Which of 9 crystals of space group Cmmm has a density of 5.439 g/cm³, within 0.200 g/cm³? Candidates are calculated one by one with PBEsol in GPAW 26.7.0.

Known mean atomic mass for each candidate:

| candidate | mean atomic mass (u) |
|---|---|
| ZrNbSi2N4 | 37.0 |
| Ta2S5 | 74.6 |
| Al7Ga | 32.3 |
| Ta2O5 | 63.1 |
| Ti2GeO | 46.1 |
| Mn3Zn2Au | 82.1 |
| BaPt3O6 | 81.9 |
| Ta2Se5 | 108.1 |
| TaAl2 | 78.3 |

Among crystals of space group Cmmm, earlier results link a higher mean atomic mass to a higher density in most cases. The search uses this to pick the next candidate. Starting with TaAl2, the density comes out as 8.191 g/cm³. This is too high, so a crystal with a lower mean atomic mass comes next: Ti2GeO, whose mean atomic mass is 46.1 u. It gives 5.448 g/cm³. This crystal meets the target within tolerance. The search stops here.